One at a time, 10 crystals that contain manganese are calculated with PBE in VASP until one gives a mean nearest-neighbour distance of 2.71 Å within 0.03 Å. Below, the candidates are listed with their known mean atomic mass.

| candidate | mean atomic mass (u) |
|---|---|
| Mn2AsCl (P-6m2) | 55.06 |
| MnZn6O8 (Fm-3m) | 38.35 |
| TiVMn (Imma) | 51.25 |
| MnZn3 (Cu3Au type) | 62.77 |
| TaMnSi4 (C2/m) | 58.04 |
| Li6MnCl8 (Fm-3m) | 25.35 |
| Sr2VMnO6 (P4/mmm) | 37.71 |
| MnFe2O4 (spinel) | 32.95 |
| Ba2HfMnO6 (P4/mmm) | 60.41 |
| MnPtSb (I-4m2) | 123.93 |

Earlier results for crystals that contain manganese indicate that those with a higher mean atomic mass mostly have a larger mean nearest-neighbour distance, which is used to guide the search.

1. First in line is Sr2VMnO6, with a mean nearest-neighbour distance of 2.07 Å.
2. Since the value is too low, MnPtSb is tried next, having a higher mean atomic mass of 123.93 u. It yields 2.71 Å.

This identifies the crystal sought, which concludes the search.